Which biaxial strain in its plane gives AlN (single layer) a minimum direct gap of 3.985 eV, to within 0.020 eV? We find out by calculating with PBE in SIESTA. The runs are limited to -1.6, -0.8, 0, +0.8 and +1.6 %, and nothing in between.

At +1.6 %, our first calculation gives 3.904 eV.

Starting at an end of the range, we get a value that is too low. That leaves one direction to search in. +0.8 % comes next and gives 3.995 eV.

We are within the tolerance now, so we can stop. In total it takes two runs.